The question here is at which biaxial strain in the (100) plane the strain normal to the plane of Si3Ge (Fmm2) reaches −0.66 %, within 0.10 %. I answer it with calculations using GFN1-xTB in tblite. For reference, the settings that can be run are -2, -1, +1 and +2 %. Values in between cannot be computed directly.

Starting at −2 %, the calculation gives 1.56 %. So far the result is too high. It is known that a crystal that is stretched in a plane usually gets thinner across it. That points to +1 % as the next setting, and it gives −0.63 %. The target of −0.66 % is now met within the tolerance, so the search ends after two runs.